### Tuning the band gap of HfSiC2 (R3m) by strain along [0001] under uniaxial stress

To find the strain along [0001] under uniaxial stress that brings the band gap of HfSiC2 (R3m) to 1.590 eV (within 0.007 eV), a series of rSCAN calculations was run in GPAW 26.7.0. All geometries come from an earlier relaxation with r2SCAN. Runs are available only at -2, -1, 0, +1 and +2 %.

First, at +2 %: 1.505 eV. The first run used the setting at one end of the range, and its value came out too low. Only settings on one side remain, so +1 % is next. It gives 1.540 eV. Drawing a straight line through the last two results puts the target near −0.4 %. At 0 %, the nearest setting available, the result is 1.573 eV. Right direction, but short of the target. Going on to −1 % gives 1.606 eV. Result of the search: no setting found. The target, 1.590 eV, falls between the values for the neighbouring settings −1 % and 0 %, and neither is close enough. −1 % is nearer, at 1.606 eV. Interpolating linearly, the target would be reached at about −0.5 %.